Calculations with PET-OMat-S, run in UPET, are made one candidate at a time to find which of 9 crystals of four elements reaches a maximum zone-centre phonon frequency without LO shift of 636 cm⁻¹, within 20 cm⁻¹.

Earlier calculations give the mean nearest-neighbour distance for every candidate, as shown in the table.

```
candidate     structure  mean nearest-neighbour distance (Å)
Zr2Ti2Pt3Si5         C2                               2.5156
ZrNiSi2Ge2         F222                               2.6762
KGdRu2S6         P4/mmm                               2.4902
Al3CoPtIr          P4mm                               2.5607
LaGe2BiO6          R-3m                               2.0470
Sr2HfMnO6        P4/mmm                               2.1305
MnRhB2P2             Pm                               2.0872
MgAlB2C2           Pmm2                               1.8562
CuGeTeS             R3m                               2.6207
```

Within crystals of four elements, those with a larger mean nearest-neighbour distance have mostly shown a lower maximum zone-centre phonon frequency without LO shift in earlier results, and this guides the search.

1. For MgAlB2C2, the first candidate, the calculated maximum zone-centre phonon frequency without LO shift is 1286 cm⁻¹.
2. To bring the value down, the search moves to a larger mean nearest-neighbour distance. With 2.4902 Å, KGdRu2S6 is chosen, and it gives 596 cm⁻¹.
3. Too low. A smaller mean nearest-neighbour distance should help, so MnRhB2P2 (2.0872 Å) comes next and yields 648 cm⁻¹.

The result is close enough to 636 cm⁻¹, so this crystal is the one the search was looking for.